The question was at which biaxial strain in the (001) plane the density of Mo3P (I-42m) comes to 9.35 g/cm³, within 0.01 g/cm³. I answered it by calculations with PET-OMat-S in UPET. Only the settings -3.6, -2.4, -1.2 and 0 % can be run, and no values in between.

The calculation at 0 %, the first of the series, gave 9.06 g/cm³. With the result too low, I relied on the fact that stretching a crystal usually lowers its density. That points towards −2.4 %, which gave 9.26 g/cm³. A linear estimate based on the last two runs gives about −3.5 %, so I took the nearest available setting, −3.6 %. It gave 9.35 g/cm³. With this result the target is met within the tolerance, after three runs.

All runs referred to so far appear in the table below, in the sequence in which they were performed.

| strain (%) | density (g/cm³) |
|---|---|
| 0 | 9.06 |
| −2.4 | 9.26 |
| −3.6 | 9.35 |